Dependence of the transverse speed of sound of InSb (zinc blende) on the share of Sb replaced by As

The question here is which share of Sb replaced by As gives InSb (zinc blende) a transverse speed of sound of 1.855 km/s, within 0.020 km/s. It is answered by a series of PET-OMat-S calculations in UPET. Calculations are available only at the settings 0, 25, 50, 75 and 100 %.

A first calculation at 50 % gives a value of 1.985 km/s.

The value is above the target, and one result alone does not indicate the direction to go. A second run at 25 % gives 1.867 km/s. This is close enough to the target of 1.855 km/s, and the search stops.